For Ni2SiGe (P2_1/m), we want to find the thickness of a film with (010) faces at which the work function comes to 4.746 eV, within 0.002 eV. We answer this with calculations using PBEsol in VASP. Before we look for an answer, keep in mind that calculations can only be run at a fixed set of settings, namely 5.1, 6.7, 8.4 and 10.1 Å.

Our first calculation is at 10.1 Å, and the result is 4.766 eV.

With 8.4 Å, the next run gives 4.745 eV. We chose this setting because the first run, made at one end of the range, gave a value that was too high, which leaves only the settings on one side. Because this is within the tolerance, the search is finished after two runs.